## Finding the biaxial strain in the (001) plane that gives Na4BrCl3 (Pm-3m) a chosen mean nearest-neighbour distance

Using VASP with PBE, we search for the biaxial strain in the (001) plane at which Na4BrCl3 (Pm-3m) reaches a mean nearest-neighbour distance of 2.8489 Å, within 0.0030 Å. Calculations are available only at the following settings: 0, +1.5, +3 and +4.5 %.

We start at 0 % and obtain 2.8885 Å. Since the first run already sat at one end of the range of settings and its value was too high, the remaining candidates all lie on one side of it. Of these, +3 % comes next, and it gives 2.8498 Å. This is within the tolerance of the target, so the search ends here.